## Screening crystals of space group C2 for a chosen band gap

Calculations with PBE in GPAW 26.7.0 were run on 12 crystals of space group C2, one at a time, to find one whose band gap reached 3.74 eV within 0.10 eV. The calculations started from structures already relaxed with LDA. The mean atomic mass of each candidate was already known:

```
candidate     mean atomic mass (u)
Si2CO6                          18
ScSbTe3                        110
BiSbTe3                        143
Sc2AlGaIn2N6                    42
CdHg5Te6                       157
TaGaO4                          52
Li2TaNbO6                       38
Ta2Nb2Bi3As                    156
Mg5CdTe6                        83
Cs2GaFeS4                       65
Cu2NCl                          44
Cu2BrN                          55
```

Earlier results for crystals of space group C2 showed that those with a higher mean atomic mass mostly had a smaller band gap. This guided the choice of candidates.

A first calculation on Cu2NCl gave a band gap of 0.00 eV.

Since the value was too low, the next candidate needed a lower mean atomic mass. Si2CO6, at 18 u, was run and gave 6.53 eV.

The last two results, joined by a straight line, placed the target near a mean atomic mass of 29 u. The nearest candidate left, Li2TaNbO6 at 38 u, was run next and gave 3.73 eV.

That matched the target of 3.74 eV within the tolerance, and the search among crystals stopped here.